### Finding the strain along [010] under uniaxial stress that gives FeCo3Ni3Pt (Pmm2) a chosen mean nearest-neighbour distance

This section looks for the strain along [010] under uniaxial stress that gives FeCo3Ni3Pt (Pmm2) a mean nearest-neighbour distance of 2.477 Å, allowing a tolerance of 0.002 Å. The calculations were carried out with MACE-MPA-0 in MACE. Only a fixed set of settings was available for the calculations, namely -2.4, -1.2, 0, +1.2 and +2.4 %, so the answer has to be one of these.

A first run was made at 0 %, and the result is 2.489 Å.

It is known that stretching a crystal usually moves its atoms apart. As the result up to this point was too high, this pointed towards -1.2 %, which gave 2.478 Å. Since this is within the tolerance, the search stopped at this point, having taken two runs.